Selecting among films with (010) faces that contain tellurium by minimum direct gap

Calculations with GPAW 26.7.0 at the PBEsol level are applied to 9 films with (010) faces that contain tellurium, one at a time, to find a crystal whose minimum direct gap is 0.586 eV within 0.060 eV. Earlier calculations provide the mean nearest-neighbour distance for every candidate, as summarised below.

| candidate | crystal structure | film | mean nearest-neighbour distance (Å) |
|---|---|---|---|
| GaCuTeSe(010) | Cc | 4.1 Å | 2.40 |
| Hg6Te5Se(010) | Cm | 6.8 Å | 2.73 |
| Cd5Te4Se(010) | R3m | 4.5 Å | 2.68 |
| Ge3Te2S(010) | Cm | 4.0 Å | 2.59 |
| RbHfAgTe3(010) | P2_1/m | 12.5 Å | 2.87 |
| Ge4SnTe5(010) | Cm | 6.3 Å | 2.70 |
| BiSbTe2Se(010) | Cm | 6.4 Å | 2.76 |
| PbTe(010) | NiAs type | 15.5 Å | 3.12 |
| ZnBeTeS(010) | Cm | 5.8 Å | 2.22 |

Among films with (010) faces that contain tellurium, earlier results indicate that a larger mean nearest-neighbour distance mostly goes together with a smaller minimum direct gap, which served as a guide in selecting the next candidate. Beginning with Cd5Te4Se(010), one obtains a minimum direct gap of 1.948 eV. As the result exceeds the target, the search turns to a crystal with a larger mean nearest-neighbour distance, namely PbTe(010) (3.12 Å), and obtains 0.206 eV. As the result falls short of the target, the search turns to a crystal with a smaller mean nearest-neighbour distance, namely RbHfAgTe3(010) (2.87 Å), and obtains 0.960 eV. In this case the search was unsuccessful. Its guiding rule and the data gathered indicate that the wanted crystal would have a mean nearest-neighbour distance between 2.87 Å and 3.12 Å. Because no untested candidate lies within that interval, the search stopped at this point, with RbHfAgTe3(010)'s value of 0.960 eV as the nearest result.